The task is to find the share of As replaced by P at which As (R-3m) has a lattice parameter a of 3.7696 Å, to within 0.0200 Å. The calculations use LDA in GPAW. Only the following settings are available for runs: 0, 25, 50, 75 and 100 %.

Starting at 25 %, we find 3.6908 Å.
Too low, but a single point says nothing about the slope. We therefore run at 0 %, which gives 3.7615 Å.
Since this is within the tolerance, the search is finished after two runs.